Among 8 films with (110) faces, we seek one whose ionisation energy is 5.195 eV within 0.040 eV, calculating candidates one by one with rev-vdW-DF2 in CP2K. Before these calculations, the geometries were relaxed with PBE.

Values of the band gap, known from earlier calculations, are given for each candidate in the table below.

| candidate | crystal structure | film | band gap (eV) |
|---|---|---|---|
| Si2Sn(110) | Imma | 5.8 Å, H-capped | 2.242 |
| TiPtSi(110) | half-Heusler | 10.4 Å | 0.147 |
| TaAgS3(110) | Cmcm | 6.6 Å | 0.408 |
| ReMoTe2S2(110) | Imm2 | 10.2 Å | 0.196 |
| GaSb(110) | zinc blende | 13.2 Å | 0.330 |
| SiSnC2(110) | I-42d | 8.4 Å | 0.306 |
| GaCuSe2(110) | I-42d | 8.0 Å | 0.972 |
| AgGaS2(110) | I-42d | 8.2 Å | 1.525 |

Earlier results show a trend among films with (110) faces: the band gap and the ionisation energy mostly rise together, so a larger band gap points to a higher ionisation energy. The candidates are chosen accordingly.

TiPtSi(110) comes first and gives 4.364 eV. The next candidate, AgGaS2(110), has a larger band gap of 1.525 eV, chosen because the last result was too low. Its result is 6.146 eV. The last two results, taken along a straight line, suggest a band gap of roughly 0.790 eV. Among the candidates left, GaCuSe2(110) with 0.972 eV is the closest match and gives 5.189 eV. With this result the crystal sought is found, and no further candidates are examined.